For VSnH (P-6m2), I searched for the share of Sn replaced by Ge that gives a density of 7.25 g/cm³ within 0.05 g/cm³, using PBEsol in Quantum ESPRESSO. The setting can only take the values 0, 25, 50, 75 and 100 %.

First run, at 100 %: 6.74 g/cm³. Too low at the extreme setting means the remaining settings are all on one side. The next run uses 75 % and returns 6.99 g/cm³. Fitting a line through the last two results puts the target near 49 %. I ran the nearest setting, 50 %: 7.23 g/cm³. The target was 7.25 g/cm³, and this result is within the tolerance, which ends the search.